This search asks which biaxial strain in the (0001) plane gives Ga3InSe3S (P3m1) a volume per atom of 24.795 Å³, to within 0.070 Å³. Each step is a PBE+D3(BJ) calculation in VASP. Only the settings -2, -1, 0, +1 and +2 % are available for calculation.

A first calculation at +2 % yields 25.444 Å³. So far the result is too high, and physics points the way: stretching a crystal usually gives it more volume. The search therefore tries 0 % and obtains 24.805 Å³. This result lies close enough to the target of 24.795 Å³, and the search ends after two runs.